Among 10 crystals of four elements, one with an effective hole mass of 0.64 mₑ, within 0.06 mₑ, is sought. Calculations use PBE in FLEUR MaX-R8.1, one candidate per run. The calculations used structures previously relaxed with PBEsol. Earlier calculations give the minimum direct gap for each candidate:

<table>
<tr><th>candidate</th><th>minimum direct gap (eV)</th></tr>
<tr><td>SrLi2SnS4 (I-42m)</td><td>2.50</td></tr>
<tr><td>YSc2Al2N5 (R-3m)</td><td>1.41</td></tr>
<tr><td>YAl2GaN4 (P-42m)</td><td>2.58</td></tr>
<tr><td>Y2ScGaN4 (P2/m)</td><td>0.51</td></tr>
<tr><td>CsRbGe2Cl6 (P4/mmm)</td><td>0.62</td></tr>
<tr><td>K2TeBr3Cl3 (R3m)</td><td>2.43</td></tr>
<tr><td>CaMg2BiAs (P3m1)</td><td>0.61</td></tr>
<tr><td>CaTi2PbO6 (Cmcm)</td><td>1.20</td></tr>
<tr><td>ScInBN3 (P3m1)</td><td>1.55</td></tr>
<tr><td>AlGaInP3 (Imm2)</td><td>1.52</td></tr>
</table>

The choice is guided by earlier results for crystals of four elements: where the minimum direct gap is larger, the effective hole mass is mostly larger as well. Starting with YAl2GaN4, the calculated effective hole mass is 1.59 mₑ. The result is above target. Next is CaTi2PbO6, with a smaller minimum direct gap of 1.20 eV, giving 0.51 mₑ. From a straight line through the last two points, the target lies at a minimum direct gap of roughly 1.37 eV. YSc2Al2N5, with 1.41 eV, comes closest and gives 0.44 mₑ. The result for YSc2Al2N5 moved away from the target, against the rule of thumb. Minimum direct gap is not the only factor. ScInBN3 follows, chosen for its larger minimum direct gap of 1.55 eV. Result: 0.64 mₑ. The target is met within the tolerance, and this crystal ends the search.